Using PET-OMat-S in UPET, the elastic constant C11 of 15 crystals of space group P3m1 is calculated one candidate at a time until one lies within 10.0 GPa of 350.0 GPa.

The volume per atom of each candidate, known from earlier calculations, is listed below.

```
candidate    volume per atom (Å³)
ZnHg2Te2S                   31.19
Mg6TeSe4S                   27.44
Y2ScAlIn4N8                 15.78
Si5Ge                       20.89
AlIn5As3N3                  21.30
VTlSnC                      21.14
Ga4In2As3P3                 24.17
ZrWC                        14.46
GaIn5As3P3                  27.08
InAuSb2                     33.07
Ta3GeSn2                    23.29
NiIrRu2                     13.37
InAlSb2                     33.28
InAgAu2Sn                   22.76
CoNiRu                      12.03
```

For crystals of space group P3m1, earlier results indicate that the elastic constant C11 is mostly lower where the volume per atom is larger. The choice of candidates follows this. The search begins with VTlSnC. Its elastic constant C11 is 47.5 GPa. The value is too low, so we turn to NiIrRu2, whose volume per atom is smaller at 13.37 Å³. Its result is 482.2 GPa. From a straight line through the two latest results, the target corresponds to a volume per atom of roughly 15.73 Å³. Among the remaining crystals, Y2ScAlIn4N8 (15.78 Å³) is closest. Its result is 187.5 GPa. A linear estimate from the last two results places the target near a volume per atom of 14.45 Å³. The closest remaining candidate is ZrWC, at 14.46 Å³, with 372.3 GPa. The search produced no match. Its rule and the results obtained narrow the required volume per atom to between 14.46 Å³ and 15.78 Å³, and no candidate still untested lies in that range. Of the crystals computed, ZrWC gave the closest value, 372.3 GPa.